# The product of resistivity and mean free path across crystals of space group P4/nmm and how to locate a target value

The task is to find, among 13 crystals of space group P4/nmm, one whose product of resistivity and mean free path is 18.5 ×10⁻¹⁶ Ω m² to within 0.5 ×10⁻¹⁶ Ω m². Each candidate is calculated in turn with PBEsol in VASP. The following table gives the volume per atom for each candidate, as obtained in earlier calculations.

```
candidate  volume per atom (Å³)
TaPd                       16.1
NbRuN                      12.4
PtRh                       14.3
VSiGe                      13.4
V2Pd                       13.5
TiNbCu                     15.1
TiCuMo                     14.2
ScHfAl                     21.4
LaGaRu                     22.1
YTiSn                      23.3
TaNi                       14.1
TaPt                       16.4
TiVGe                      14.6
```

Among crystals of space group P4/nmm, a larger volume per atom has mostly gone with a larger product of resistivity and mean free path in earlier results. This tells us where to look first. Our first calculation is for TiVGe, with a result of 13.6 ×10⁻¹⁶ Ω m². The result is below the target, so the next candidate should have a larger volume per atom. We take TaPt, whose volume per atom is 16.4 Å³, and get 12.2 ×10⁻¹⁶ Ω m². This is a reminder that volume per atom is only a guide. The result for TaPt went the wrong way, and the search goes on. To bring the result up, we pick a crystal with a larger volume per atom, namely ScHfAl at 21.4 Å³. The calculation gives 18.4 ×10⁻¹⁶ Ω m². So this crystal fits the target within the tolerance, and we stop here.